# Search over biaxial strain in its plane for a target mean nearest-neighbour distance of HfTiSe2S2 (single layer)

The aim was to find the biaxial strain in its plane at which the mean nearest-neighbour distance of HfTiSe2S2 (single layer) reached 2.520 Å, within 0.001 Å. Each run was a PET-OMat-S calculation in UPET. The calculations could be set up only at the following settings: 0, +0.5, +1 and +2 %.

A first run was made at 0 %, giving 2.517 Å. At this point the result was too low. It is known that stretching a crystal usually moves its atoms apart, so the search moved to +1 %. This gave 2.525 Å.

The straight line through the two latest points met the target at about +0.38 %. At +0.5 %, the nearest available setting, the result was 2.521 Å. Since this lay within the tolerance, the search was complete.